**Choosing the biaxial strain in the (0001) plane that gives LaYAl2O6 (R32) a target effective electron mass**

This search seeks the biaxial strain in the (0001) plane for which the effective electron mass of LaYAl2O6 (R32) equals 1.29 mₑ within 0.01 mₑ. All runs are PBE calculations in Quantum ESPRESSO 7.5. Only the settings -2.4, -1.6, -0.8 and 0 % are available for calculation.

A first calculation at -0.8 % gives 1.24 mₑ. Too low a value results. A second run at 0 % is made to find the direction and gives 1.29 mₑ. At 0 %, the result of 1.29 mₑ meets the target. This required two runs.